## Matching a target substitution energy within point defects in crystals that contain oxygen

I want to find which of 10 point defects in crystals that contain oxygen has a substitution energy of 7.05 eV, within 0.20 eV. I calculate the substitution energy one candidate at a time with PET-OMat-S+D3(BJ) in UPET.

Below is the change in volume per atom of each candidate, taken from earlier calculations.

| candidate | crystal structure | defect | change in volume (%) |
|---|---|---|---|
| RbNaH2O2 | Pm | Ag-doped, cell of 36 atoms | -4.2 |
| La2SeO2 | P-3m1 | Sb-doped, cell of 30 atoms | 1.7 |
| SiGe3N4O2 | P1 | S-doped, cell of 30 atoms | 2.7 |
| Si2N2O | Cmc2_1 | Sb-doped, cell of 30 atoms | 3.5 |
| BaAl2Sb2O7 | R32 | Ga-doped, cell of 48 atoms | 0.6 |
| AgNO2 | Imm2 | S-doped, cell of 32 atoms | 0.3 |
| ZrTiO4 | I-4m2 | Bi-doped, −1% biaxial strain in the (001) plane, cell of 30 atoms | 3.9 |
| Zr2SiGeO8 | I-4 | Ta-doped, cell of 48 atoms | -1.0 |
| Mg3Zn5O8 | Cm | Ag-doped, cell of 32 atoms | 1.8 |
| LuYO3 | P3m1 | Hf-doped, cell of 30 atoms | -1.5 |

The choice is guided by earlier results for point defects in crystals that contain oxygen, where a larger change in volume per atom has mostly come with a higher substitution energy.

For S-doped AgNO2, the first candidate, I get -1.35 eV.

That is too low, so I take a crystal with a larger change in volume per atom: Bi-doped ZrTiO4, with 3.9 %. It gives 6.94 eV.

This crystal meets the target within the tolerance, and I stopped after two runs.